We seek the share of Ga replaced by Sn that brings the maximum gap near the Fermi level of AlGa2N3 (Imm2) to 2.44 eV, within 0.05 eV, using r2SCAN calculations in the unnamed plane-wave code. The admissible settings are 0, 5.56, 10 and 25 %, and no others.

The first run is at 0 % and gives 2.96 eV.

Since the first run already sat at an end of the range and came out too high, every remaining candidate lies on one side of it. Next: 10 %. Result: 2.45 eV. The result lies within the tolerance around the target 2.44 eV. The search stops after two runs.